The question is at which volume per atom the band gap of K2S (antifluorite) comes to 2.52 eV, within 0.02 eV. It was answered by calculations with revPBE using the unnamed plane-wave code. Only the values 33.646, 35.091, 35.822, 36.553, 37.284 and 38.015 Å³ can be sampled in the calculations.

The first run, at 33.646 Å³, gave 2.63 eV.

Since the first run, at the outermost setting, gave too high a value, only one direction was left open. Accordingly, 35.091 Å³ was examined next, and 2.52 eV was obtained. This lies within the tolerance, and the search was ended after two runs.